The pressure required for a given mean nearest-neighbour distance of ScCu3Se3 (R-3)

The aim is to establish the pressure for which the mean nearest-neighbour distance of ScCu3Se3 (R-3) lies within 0.01 Å of 2.37 Å. To this end, runs at several settings were made with PBEsol in VASP. Calculations can be performed only at the following settings: 0, 5, 10 and 15 GPa.

At 0 GPa, the starting point, the result is 2.43 Å. At this stage the result is too high. It is known that pressure usually brings the atoms closer together, and the search therefore moves to 5 GPa, where the value is 2.41 Å.

Drawing a straight line through the two most recent results, one expects the target at roughly 15.0 GPa. At 15 GPa, the nearest setting to this, the value is 2.37 Å. It agrees with the target of 2.37 Å within the tolerance, which concludes the search.